# Search over thickness of a film with (100) faces for a target band gap of GaTlSe2 (I4/mcm)

At which thickness of a film with (100) faces does GaTlSe2 (I4/mcm) reach a band gap of 1.52 eV, within 0.03 eV? This is determined by calculations with HSE06@PBE in GPAW 26.7.0. All structures had been relaxed beforehand using LDA. The permitted settings are 3.9, 7.8, 11.7 and 15.6 Å. No other values can be requested.

Run 1: 11.7 Å, result 1.04 eV. Below target, direction unknown. Next run at 15.6 Å: 0.96 eV.

Wrong direction. Next run at 7.8 Å, on the opposite side: 1.32 eV. Continuing in the same direction, the run at 3.9 Å gives 1.54 eV. The result matches 1.52 eV within the tolerance. The search ends after four runs.